**The refractive index of crystals of four elements and the search for a given value**

The question was which of 15 crystals of four elements has a refractive index of 2.27, within 0.04. The refractive index had to be calculated with PBEsol in Quantum ESPRESSO 7.5 for one candidate at a time. The following table gives the minimum direct gap of the candidates, taken from earlier calculations.

```
candidate,structure,minimum direct gap (eV)
MgHfIn2O6,P-3m1,1.49
Sr2TaGaO6,Fm-3m,3.99
ScGaInN3,P3m1,1.79
Sc2AlInN4,I-4m2,1.54
Al2GaBN4,Pmm2,2.93
Ba2HfTiO6,Amm2,3.09
ZrHf2TiO8,Cmmm,2.65
Sc2AlInN4,P2/m,1.47
ZrTiPb2O6,I4mm,2.61
Hf2TiSiO8,I-4m2,3.81
KYMgN2,P-4m2,1.55
Li2TiSiO5,P4/nmm,3.69
ScAl2Ga3N6,P-4m2,2.48
CaLi4Se2I2,P4/mmm,2.32
YAl2InN4,I-4,2.17
```

The search was guided by a trend seen in earlier results for crystals of four elements, namely that a larger minimum direct gap mostly comes with a lower refractive index.

1. Starting with ZrTiPb2O6, I obtained a refractive index of 2.62.
2. The result being too high, the next candidate was Li2TiSiO5, which has a larger minimum direct gap (3.69 eV). It gave 1.89.
3. A linear estimate from the last two results gives a minimum direct gap of about 3.13 eV. The closest remaining candidate is Ba2HfTiO6, with 3.09 eV, which gave 2.25.

This is the crystal I was looking for, so the search ends here.